### Reaching a set density in Ta3Nb4Ru7 (P4mm) by adjusting the biaxial strain in the (001) plane

Which biaxial strain in the (001) plane brings the density of Ta3Nb4Ru7 (P4mm) to 11.758 g/cm³, give or take 0.009 g/cm³? The answer comes from PET-OMat-S calculations in UPET 0.3.1. The data set covers 0, +0.75, +1.5 and +2.25 % and no intermediate settings.

Starting at 0 % gives a value of 11.893 g/cm³. The value so far is too high. Since stretching a crystal usually lowers its density, the next run uses +0.75 %, which gives 11.826 g/cm³. Following a straight line through the last two points, the target should be reached near +1.51 %. At +1.5 %, the closest available setting, the result is 11.762 g/cm³. That result is close enough to 11.758 g/cm³, and the search stops after three runs.